## The mean nearest-neighbour distance of YbMg2Bi2 (P-3m1) as a function of biaxial strain in the (0001) plane

Calculations with PBE, run in VASP, were set up to find the biaxial strain in the (0001) plane at which the mean nearest-neighbour distance of YbMg2Bi2 (P-3m1) reached 2.9673 Å, give or take 0.0050 Å. Only a fixed set of settings was available for the simulations: -2.4, -1.2, 0, +1.2 and +2.4 %.

At 0 %, the starting point, the result was 3.0125 Å.

With the current value too high, the search drew on a basic fact: stretching a crystal usually moves its atoms apart. Following it, the next run was made at −1.2 % and gave 2.9893 Å.

A linear estimate from the last two runs put the target near −2.3 %, so the run was made at −2.4 %, the closest setting available. It gave 2.9667 Å.

With that, the target of 2.9673 Å was met, and the search stopped.